# Finding the biaxial strain in the (100) plane that gives LaGaAs (I-4m2) a chosen density

The density of LaGaAs (I-4m2) is to be brought to 6.763 g/cm³, within 0.007 g/cm³, by varying the biaxial strain in the (100) plane. Each run is a PBE+D3(BJ) calculation in CP2K. Only the settings -3, -2, -1 and 0 % are available for runs.

A first run at 0 % yields 6.723 g/cm³.

So far the value is too low, and stretching a crystal usually lowers its density. Hence the next run uses -2 %. Result: 6.818 g/cm³.

By a straight line through the last two points, the target lies at about -0.8 %. -1 % is nearest and gives 6.762 g/cm³.

This matches the target of 6.763 g/cm³ within the tolerance, so the search ends after three runs.